We sought, among 13 crystals of space group P6_3/mmc, a crystal with a mean nearest-neighbour distance of 2.708 Å to within 0.040 Å. Candidates were calculated one after another with rVV10 using the unnamed plane-wave code.

The candidates and their previously known mean atomic mass are as follows.

```
candidate  mean atomic mass (u)
GaS                        50.9
SiO2                       20.0
B3SbN2                     30.4
NbTe2                     116.0
SiSe2                      62.0
TaS2                       81.7
TiS2                       37.3
HfSe2                     112.1
NbSe2                      83.6
NiSe2                      72.2
NbS2                       52.3
W2N3                       81.9
InSe                       96.9
```

Among crystals of space group P6_3/mmc, a higher mean atomic mass has mostly been found together with a larger mean nearest-neighbour distance in earlier results, and the selection of candidates was guided accordingly.

For NbSe2, the first candidate, the calculation yields 2.639 Å. With the value below the target, the search moved to InSe, a crystal with a higher mean atomic mass (96.9 u), which gives 2.700 Å. This agrees with the target of 2.708 Å within the tolerance, so this crystal is the one sought, identified after two runs.